Calculations with PBE+D3(BJ) in CP2K were used to find the biaxial strain in the (0001) plane at which Na3Sb (P6_3/mmc) attains a band gap of 0.53 eV, within 0.01 eV. The geometries were taken from an earlier relaxation with r2SCAN. The settings available for the runs are limited to -2, -1, 0, +1 and +2 %.

Initially, a value of 0.50 eV was obtained at -1 %. As the value was too low and the direction of change was not yet known, a second run was made at +1 %. It gave 0.45 eV. A linear estimate from the last two runs places the target near -2.2 %. The run was made at -2 %, the closest setting available, and gave 0.53 eV. The target of 0.53 eV was thus met within the tolerance, and no further runs were made.